Finding the pressure that gives VSi2 (P6_222) the wanted shortest interatomic distance

For VSi2 (P6_222), we search for the pressure that gives a shortest interatomic distance of 2.433 Å within 0.003 Å, calculating each setting with r2SCAN in the unnamed code. Keep in mind that calculations are available only at 0, 4.2, 9 and 18 GPa, so the answer has to be one of these settings.

Starting at 0 GPa, we find 2.464 Å. So far the result is too high. Recall that pressure usually brings the atoms closer together. Following that, we try 9 GPa next and obtain 2.433 Å. This meets the target of 2.433 Å within the tolerance, so no further runs are needed.